Which share of Sc replaced by Al gives Sc3InO6 (Cm) the wanted effective electron mass

I want to know at which share of Sc replaced by Al the effective electron mass of Sc3InO6 (Cm) reaches 0.45 mₑ, within 0.02 mₑ. I answer this with r2SCAN calculations in VASP. The available runs cover 0, 33.3, 66.7 and 100 % and nothing in between.

At 100 % the result is 0.35 mₑ.

My first run used a setting at one end of the available range, and the value came out too low. That left only the settings on one side. I ran 33.3 % next, and it gave 0.53 mₑ.

The linear estimate from the last two points is 63 %. I take 66.7 % as the nearest available setting. It gives 0.46 mₑ.

That is within the tolerance, so I ended the search here after three runs.

I list the runs below in the same order as I carried them out.

| share replaced (%) | electron mass (mₑ) |
|---|---|
| 100 | 0.35 |
| 33.3 | 0.53 |
| 66.7 | 0.46 |